The aim is to find the strain along [010] under uniaxial stress at which Lu2ScAlO6 (C2/m) has a mean nearest-neighbour distance of 1.986 Å, to within 0.001 Å. The runs use MACE-MPA-0 in MACE. The settings available for the runs are -3, -1.5, 0, +1.5 and +3 %, and no others.

At 0 %, the first result is 1.990 Å. Because stretching a crystal usually moves its atoms apart and the current value is too high, the next setting to try is -1.5 %. This yields 1.986 Å. That is within the tolerance, and the search ends after two runs.